Selection of a crystal of prescribed volume per atom from crystals that contain arsenic

For 8 crystals that contain arsenic, the volume per atom is computed candidate by candidate with LDA in GPAW until one reaches 24.96 Å³ within 0.40 Å³.

The candidates and their known mean atomic mass:

```json
[
  {"candidate": "GaInSbAs (R3m)", "mean atomic mass (u)": 95.3},
  {"candidate": "ZrAs (R3m)", "mean atomic mass (u)": 83.1},
  {"candidate": "Nb3AsP2 (Cc)", "mean atomic mass (u)": 69.3},
  {"candidate": "SbAsTeSe2 (R3m)", "mean atomic mass (u)": 96.4},
  {"candidate": "MgBePb2As4 (I-4)", "mean atomic mass (u)": 93.4},
  {"candidate": "Ga3AlAs4 (P-4m2)", "mean atomic mass (u)": 67.0},
  {"candidate": "Ga3AlAs4 (I-42m)", "mean atomic mass (u)": 67.0},
  {"candidate": "CaAs2O6 (P-31m)", "mean atomic mass (u)": 31.8}
]
```

Previous results for crystals that contain arsenic establish a tendency for the volume per atom to be larger where the mean atomic mass is higher. The search makes use of this.

The search starts with Nb3AsP2: 15.77 Å³. The value falls short of the target. SbAsTeSe2, whose mean atomic mass is higher at 96.4 u, is calculated next. It gives 24.79 Å³. This is the crystal that was sought, and the search ends.